For SiC (zinc blende), I determine with PET-OMAD-S calculations in UPET 0.3.1 the share of C replaced by Ge at which the mean nearest-neighbour distance comes to 2.0475 Å within 0.0300 Å. Calculations were feasible at 0, 25, 50, 75 and 100 % and at no other setting.

I begin at 25 %, where I find 1.9936 Å. Since the result is too low and one run does not indicate the direction, I add a run at 75 %, which gives 2.1349 Å.

From a linear estimate based on the last two runs, I expect the target near 44 %. I run the closest available setting, 50 %, and obtain 2.0635 Å. The result agrees with 2.0475 Å within the tolerance, which concluded the search. In total I made three runs.